We searched for the biaxial strain in the plane normal to [001] that brings the band gap of YN (rock salt) to 0.49 eV within 0.01 eV, calculating each setting with r2SCAN in the unnamed plane-wave code. Calculations are available only at -3, -2.5, -2, -1.5, -1, -0.5 and 0 %, so the answer is limited to these settings.

At −0.5 %, the starting point, the result is 0.55 eV.

Since the value is too high and one run cannot tell which way to go, we checked −1 % as well and found 0.52 eV.

A straight line through the last two runs reaches the target at about −1.50 %. The nearest available setting is −1.5 %, which gives 0.49 eV.

This is within the tolerance, which ends the search after three runs.

For reference, the runs just described are summarised below in the order in which they were performed.

| strain (%) | band gap (eV) |
|---|---|
| −0.5 | 0.55 |
| −1 | 0.52 |
| −1.5 | 0.49 |